Goal: find which of 15 crystals that contain phosphorus comes to a minimum direct gap of 1.998 eV, within 0.060 eV. I ran PBEsol in Quantum ESPRESSO 7.5, one candidate after another. Before these calculations, the structures had been relaxed with PBE. For each candidate the mean atomic mass is already known and given here.

```
candidate,structure,mean atomic mass (u)
Al3AsP2,P3m1,36
K4P3Br3,Cm,49
GaIn2P3,P3m1,65
B3SbP2,Imm2,36
Al2AsP,R3m,40
AlGa2InP4,Pm,51
Ga2AsP,P-4m2,61
Ga5As2P3,I-4m2,59
LaZnPO,P4/nmm,63
Al2GaInP4,P-4m2,45
Al3SbAsP,Imm2,51
AlGa2P3,Imm2,43
Al3Ga2P5,I-4m2,38
Al3SbAsP,Cm,51
GaP,zinc blende,50
```

For crystals that contain phosphorus, earlier results point to a pattern: a higher mean atomic mass usually comes with a smaller minimum direct gap. That is what I went by here.

1. The search starts at GaP, whose minimum direct gap is 1.505 eV.
2. That is too low, so next is a crystal with a lower mean atomic mass: AlGa2P3, with 43 u. It gives 1.876 eV.
3. From a linear estimate over the last two runs, the mean atomic mass should be about 41 u. The closest remaining candidate is Al2AsP at 40 u, which gives 2.013 eV.

This crystal fits the target within the tolerance, and I stopped the search after three runs.